I want to find which of 8 crystals of space group Amm2 that contain boron has a formation energy of 0.4635 eV/atom, within 0.0400 eV/atom. I calculate the formation energy one candidate at a time with rev-vdW-DF2 in Quantum ESPRESSO 7.5.

The mean atomic mass is already known for every candidate and is listed below.

<table>
<tr><th>candidate</th><th>mean atomic mass (u)</th></tr>
<tr><td>Al3B3SbN5</td><td>25</td></tr>
<tr><td>B5SbP6</td><td>30</td></tr>
<tr><td>Al3B3PN5</td><td>18</td></tr>
<tr><td>LiSn2B4</td><td>41</td></tr>
<tr><td>Ga2BN3</td><td>32</td></tr>
<tr><td>InB2N3</td><td>30</td></tr>
<tr><td>AlB2N3</td><td>15</td></tr>
<tr><td>InBN2</td><td>38</td></tr>
</table>

For crystals of space group Amm2 that contain boron, earlier results suggest that the formation energy is mostly higher when the mean atomic mass is higher. I pick the next candidate with this in mind.

For InBN2, the first candidate, I get 0.0633 eV/atom. To bring the value up I go to a higher mean atomic mass: LiSn2B4 at 41 u gives 0.4415 eV/atom. I stopped here, since this crystal fits the target of 0.4635 eV/atom.